Among 13 crystals that contain arsenic, one with a maximum zone-centre phonon frequency without LO shift of 423.68 cm⁻¹, within 9.00 cm⁻¹, is sought. Each candidate gets a separate PET-OMat-S+D3(BJ) calculation in UPET. Earlier calculations give the volume per atom of each candidate:

| candidate | structure | volume per atom (Å³) |
|---|---|---|
| As2Te3 | C2/m | 27.6 |
| Al2InSbAs2 | Imm2 | 26.4 |
| Ga2CdSnAs4 | I-42m | 25.6 |
| Al4SbAsP2 | Pm | 22.9 |
| BaCd2AsP | P4mm | 29.5 |
| Al5AsP4 | I-4 | 20.7 |
| Mg3As2 | Pn-3m | 23.0 |
| ZnSnAs2 | I-42d | 25.3 |
| SiPbAs2 | R3m | 28.5 |
| Al2In4SbAs5 | Cm | 27.5 |
| AlGa2SbAs2 | I-4m2 | 24.8 |
| Be2AsI | P3m1 | 20.8 |
| Al3In2AsP4 | R3m | 22.7 |

For crystals that contain arsenic, earlier results show volume per atom and maximum zone-centre phonon frequency without LO shift mostly moving in opposite directions. A larger volume per atom therefore points to a lower maximum zone-centre phonon frequency without LO shift. The first candidate is Be2AsI, with a maximum zone-centre phonon frequency without LO shift of 613.48 cm⁻¹. The value exceeds the target, which points to a larger volume per atom. Ga2CdSnAs4, with 25.6 Å³, gives 239.02 cm⁻¹. A linear estimate gives a volume per atom of about 23.2 Å³ for the target. Among those left, Mg3As2 with 23.0 Å³ is closest, and its value is 360.20 cm⁻¹. Below the target. Next is Al3In2AsP4, whose volume per atom is smaller at 22.7 Å³, giving 465.42 cm⁻¹. Too high, so the search moves to a larger volume per atom and takes Al4SbAsP2 (22.9 Å³), which yields 422.85 cm⁻¹. That matches the target of 423.68 cm⁻¹, so this is the crystal sought. The search ends after five runs.